Using PBEsol in VASP 6.6.1, I search for the share of Ga replaced by Al at which the density of Ga3InAs3P (Pm) equals 5.17 g/cm³, within 0.06 g/cm³. For this question, I am limited to 0, 33.3, 66.7 and 100 %.

I begin at 100 %, which gives 4.00 g/cm³. Since I began at an extreme setting and the value was too low, every remaining candidate lies on one side of it. I therefore move to 66.7 % and obtain 4.39 g/cm³. A straight line through the last two runs reaches the target at about 0 %. The nearest setting available is 0 %, which gives 5.17 g/cm³. That meets the tolerance, and the search is complete.